The question is which of 8 crystals of space group P31m that contain nitrogen comes within 0.1 eV of a minimum direct gap of 1.5 eV. Calculations with PBEsol in VASP 6.6.1 check one candidate at a time.

The following list shows the mean atomic mass, known for all candidates.

```
candidate     mean atomic mass (u)
YSc3Ga3In2N9                 43.81
Ga6PN5                       43.28
ScAl2Ga3N6                   32.68
Al5InN6                      27.81
Ga6AsN5                      46.94
ScAl2B3N6                    17.95
B6PN5                        13.82
Al6PN5                       21.91
```

For crystals of space group P31m that contain nitrogen, earlier results link a higher mean atomic mass to a smaller minimum direct gap in most cases. The search uses this to pick candidates.

The candidate ScAl2B3N6 goes first and gives 3.6 eV. The result exceeds the target. We move to a higher mean atomic mass and pick Ga6AsN5 (46.94 u), which gives 1.0 eV. The last two results, joined by a straight line, call for a mean atomic mass near 41.36 u. Among the candidates left, Ga6PN5 at 43.28 u comes nearest and gives 1.3 eV. That is too low, so the next candidate has a lower mean atomic mass: ScAl2Ga3N6, at 32.68 u. It gives 2.7 eV. No candidate is left to try in the range that matters. The rule guiding the search, together with the results so far, puts the mean atomic mass of the wanted crystal between 32.68 u and 43.28 u. The closest value so far is 1.3 eV, for Ga6PN5. The search ends here.